This search targets a density of 6.9 g/cm³, within 0.3 g/cm³, among 10 crystals of four elements. Each candidate is calculated separately with LDA in VASP 6.6.1.

The mean atomic mass of each candidate is already known and listed below.

```
candidate    structure  mean atomic mass (u)
Al2GaAsN2        I-4m2                 37.77
Mg3Ag4Pt4Pb       Pmm2                124.33
SrZr2PbO6         Amm2                 57.33
Li4Si3GeO10         P1                 19.15
CoNiRuSi6         Imm2                 43.02
CdHgTeS           P3m1                118.16
TaWCN              R3m                 97.70
Co2NiRuSi8      I4/mmm                 41.86
TiMoCN            P3m1                 42.46
TaMnAlNi         F-43m                 80.39
```

Earlier results for crystals of four elements show that a higher mean atomic mass mostly goes with a higher density, which guides the choice of candidates.

The search begins with TaMnAlNi. Its calculated density is 10.5 g/cm³. To lower the result, the search moves to a lower mean atomic mass with CoNiRuSi6 (43.02 u), which gives 5.4 g/cm³. A linear estimate from the last two results places the target near a mean atomic mass of 54.01 u. The closest remaining candidate, SrZr2PbO6 at 57.33 u, yields 6.8 g/cm³. No further candidates need to be examined, since this crystal meets the tolerance.